**Biaxial strain in the (001) plane required for a chosen in-plane stress in Li4TeSeO8 (Amm2)**

The aim is to find the biaxial strain in the (001) plane at which Li4TeSeO8 (Amm2) has an in-plane stress of -1.4 GPa to within 0.3 GPa, using MACE-MPA-0+D3(BJ) in MACE. Calculations can only be run at the following settings: -3, -1.5, +1.5 and +3 %.

Starting at +3 %, we obtain 2.3 GPa.

More stretching needs more tensile stress, as is well established. With the value too high, the search moves to -1.5 % and obtains -1.5 GPa.

That falls within the tolerance, which ends the search after two runs.

Interpolated between the runs, -1.38 % would give -1.4 GPa exactly.